# Tuning the minimum direct gap of ScAlO3 (R3c) by biaxial strain in the (0001) plane

This search aimed to find the biaxial strain in the (0001) plane that brings the minimum direct gap of ScAlO3 (R3c) to 4.61 eV, within 0.02 eV. All runs used PBE in Quantum ESPRESSO. The possible settings were 0, +1, +2 and +3 %, and runs were restricted to these.

At 0 %, the first calculation gave 4.78 eV. After the first run at the end of the range gave too high a value, the only settings left were on one side of it. We ran +1 % next. The result was 4.71 eV.

Drawing a straight line through the last two results put the target near +2.4 %. The closest setting we could use was +2 %. It gave 4.61 eV. This was within the tolerance, so the search ended after three runs.